A crystal with the target maximum zone-centre phonon frequency without LO shift among crystals of space group P-3m1 that contain oxygen

I looked for a crystal among 13 crystals of space group P-3m1 that contain oxygen whose maximum zone-centre phonon frequency without LO shift is 481 cm⁻¹, allowing 10 cm⁻¹ either way, using LDA in VASP 6.6.1 on one candidate at a time.

For each candidate the table gives the known mean atomic mass.

| candidate | mean atomic mass (u) |
|---|---|
| La2O3 | 65 |
| Y2O3 | 45 |
| Ca5ZnO6 | 30 |
| Mg2CuO3 | 27 |
| Gd2SO2 | 76 |
| ScInCu2O4 | 44 |
| Ca2CdO3 | 40 |
| La2SO2 | 68 |
| Ca2MgO3 | 25 |
| ScGaCu2O4 | 38 |
| Y2SO2 | 48 |
| Mg5ZnO6 | 24 |
| Gd2O3 | 72 |

Earlier results for crystals of space group P-3m1 that contain oxygen show that those with a higher mean atomic mass mostly have a lower maximum zone-centre phonon frequency without LO shift. I use this to guide the choice.

1. The first run, on ScGaCu2O4, gives 773 cm⁻¹.
2. To bring the value down I go to a higher mean atomic mass: Gd2SO2 at 76 u gives 446 cm⁻¹.
3. Drawing a straight line through the two most recent results, the target corresponds to a mean atomic mass of roughly 72 u. Of the candidates left, Gd2O3 (72 u) is nearest, and its result is 487 cm⁻¹.

I stop at Gd2O3, which gives 487 cm⁻¹, close enough to 481 cm⁻¹. I needed three runs.